We determine, through calculations with PBEsol in Quantum ESPRESSO, the pressure at which the density of GeO2 (rutile) equals 6.359 g/cm³ within 0.010 g/cm³. Runs were possible at 0, 3, 6, 9 and 12 GPa and at no other settings, which limits the question to these points.

The search opens with a run at 3 GPa, which gives 6.215 g/cm³. The value so far was too low. Because pressure raises the density, the next run used 9 GPa, which gave 6.363 g/cm³. This meets the target of 6.359 g/cm³ within the tolerance, and the search stops. Between the calculated points, a value of exactly 6.359 g/cm³ would correspond to about 8.84 GPa.